For BeO (wurtzite), the strain along [0001] under uniaxial stress is sought at which the minimum direct gap comes to 9.455 eV, with a tolerance of 0.009 eV. The runs are HSE06@PBE calculations performed in GPAW. The calculations were performed on structures relaxed beforehand with PBEsol. The set of settings at which runs are possible is limited to -1.6, -0.8, 0, +0.8 and +1.6 %.

The initial run is made at 0 % and yields 9.507 eV. The value exceeds the target. Since one run does not indicate the direction of change, a second calculation is made at +1.6 %. It gives 9.362 eV. A straight line through the last two runs reaches the target at about +0.57 %. The nearest available setting, +0.8 %, gives 9.460 eV. With this result inside the tolerance, the search ends.